Among 10 crystals of two elements, we look for a density of 8.93 g/cm³, allowing a tolerance of 0.30 g/cm³. The density is computed with PBE in VASP, one candidate at a time. For all candidates, the mean atomic mass is known in advance, as given in the following table.

\begin{tabular}{lr}
\hline
candidate & mean atomic mass (u) \\
\hline
RbBr (rock salt) & 82.69 \\
Pb4H (Im-3m) & 165.96 \\
AgCl (Imm2) & 71.66 \\
B2Te (P-6m2) & 49.74 \\
ScTa (P4/mmm) & 112.95 \\
Li2H (I4/mmm) & 4.96 \\
Be4Mo (P4/mmm) & 26.40 \\
TaPb (P4/nmm) & 194.07 \\
GaMo (WC type) & 82.84 \\
BP3 (Cu3Au type) & 25.93 \\
\hline
\end{tabular}

The choice of the next candidate follows a tendency seen in earlier results for crystals of two elements, where a higher mean atomic mass mostly goes with a higher density.

The search begins with Be4Mo. Its density is 4.69 g/cm³. With the result below the target, we continue with GaMo, whose mean atomic mass is higher at 82.84 u. It gives 8.77 g/cm³. This crystal is therefore the one that was sought, and the search ends after two runs.